Picking out one of the crystals of two elements by its minimum direct gap

Using the unnamed code with rVV10, I went through 12 crystals of two elements one at a time to find one with a minimum direct gap of 2.702 eV, within 0.200 eV. The table lists the volume per atom of each candidate, known from previous calculations.

```
candidate  structure  volume per atom (Å³)
CF4             C2/c                 12.55
Se2C            R-3c                 28.35
GeSe            Pnma                 25.04
BN             P-6m2                  9.09
Te2C            Pbcn                 33.67
WS2         P6_3/mmc                 18.61
AlSe          P6_3mc                 25.72
MoTe2       P6_3/mmc                 26.59
CS2             R-3c                 25.21
MoS2        P6_3/mmc                 18.54
GaSe          P6_3mc                 25.69
Te2C            Pa-3                 34.77
```

For crystals of two elements, previous results show the minimum direct gap is mostly smaller where the volume per atom is larger. We use this to pick the next candidate.

First candidate: CF4. Its minimum direct gap comes out at 9.076 eV. That's too high, so next is a crystal with a larger volume per atom: Te2C (Pbcn), at 33.67 Å³. It gives 0.671 eV. A straight line through the last two results puts the target at a volume per atom of about 28.57 Å³. Among the remaining candidates, Se2C comes nearest, at 28.35 Å³. It gives 1.960 eV. A linear estimate from the two most recent results suggests a volume per atom of approximately 25.29 Å³. The nearest remaining candidate is CS2, with 25.21 Å³, which yields 2.728 eV. This crystal fits the target of 2.702 eV. The search ends here.